The aim was to find the biaxial strain in the (001) plane at which the strain normal to the plane of Al4GaIn2P7 (Imm2) reached -1.18 %, within 0.10 %. Each run was a MACE-MPA-0 calculation in MACE 0.3.16. No runs were possible at settings other than -1, -0.5, +0.5 and +1 %.

The starting point was -1 %, where the value came out as 1.09 %.

At this point the result was too high. It is known that a crystal that is stretched in a plane usually gets thinner across it, so the search moved to -0.5 %. This gave 0.55 %.

A straight line through the last two runs reached the target at about +1.10 %. The nearest available setting was +1 %, which gave -1.12 %.

This met the target within the tolerance. In all, three runs were made.